Goal: a minimum direct gap of 1.5 eV, within 0.1 eV, among 10 crystals of two elements. One candidate per run, calculated with WC in ABINIT. All calculations use structures relaxed earlier with PBE.

Each candidate is listed with its known mean atomic mass:

| candidate | structure | mean atomic mass (u) |
|---|---|---|
| Al4C3 | R-3m | 20.57 |
| WO3 | P6/mmm | 57.96 |
| SnO2 | P6_222 | 50.24 |
| Si3Ge | C2/m | 39.22 |
| SnO2 | P4_2/mnm | 50.24 |
| GaP | zinc blende | 50.35 |
| TiO2 | P6_222 | 26.62 |
| GaN | zinc blende | 41.87 |
| ZnS | P6_3mc | 48.72 |
| AlSb | zinc blende | 74.37 |

Within crystals of two elements, candidates with a higher mean atomic mass have mostly shown a smaller minimum direct gap in earlier results, which directs the selection. The search starts with ZnS, whose minimum direct gap comes out as 1.9 eV. To lower the result, WO3 is tried, with a higher mean atomic mass of 57.96 u. It gives 1.3 eV. Linear estimate: mean atomic mass of about 54.88 u. Nearest remaining candidate: GaP (50.35 u), giving 1.5 eV. The search stops here, since this crystal matches 1.5 eV.